## Finding the share of Se replaced by Te at which ZnBe3Se3S (R3m) reaches a target lattice parameter c

At which share of Se replaced by Te does the lattice parameter c of ZnBe3Se3S (R3m) come to 9.51 Å, within 0.03 Å? This is determined with MACE-MPA-0+D3(BJ) in MACE 0.3.16. Calculations are available only at 0, 33.3, 66.7 and 100 %.

The first run, at 33.3 %, gives 9.28 Å. This falls short of the target, and a single point does not show which way to move. A run at 100 % gives 9.71 Å. A straight line through the last two runs reaches the target at about 69 %. The nearest available setting, 66.7 %, gives 9.50 Å. The target of 9.51 Å is thus met within tolerance, after three runs.